Matching a target minimum direct gap within crystals that contain scandium

Among 8 crystals that contain scandium, we look for a minimum direct gap of 3.391 eV, within 0.100 eV, by computing one candidate at a time with HSE06 in the unnamed plane-wave code. Before computing these values, we optimize the structures with r2SCAN. The candidates and their known mean atomic mass are as follows.

```
candidate   structure  mean atomic mass (u)
KScZr2O6       P4/mmm                  36.2
KScTi2O6       P4/mmm                  27.6
YSc2In2N5        Imm2                  47.8
Sc2AlGaO6       P-6m2                  28.3
Sc2InN3          Immm                  41.1
ScIn2Cu3O6       C2/m                  46.8
Sc2O3             R3m                  27.6
LiScO2       P6_3/mmc                  21.0
```

The choice of candidates follows a trend seen in earlier results for crystals that contain scandium. In these, a higher mean atomic mass usually comes with a smaller minimum direct gap.

The search begins with Sc2O3, which yields 5.277 eV. This is too high, so we turn to a crystal with a higher mean atomic mass: Sc2InN3, with a mean atomic mass of 41.1 u, gives 2.885 eV. From a straight line through the two most recent results, the target corresponds to a mean atomic mass of about 38.2 u. The closest remaining crystal is KScZr2O6 (36.2 u), with a result of 3.468 eV. This crystal is therefore the one we look for, and the search ends.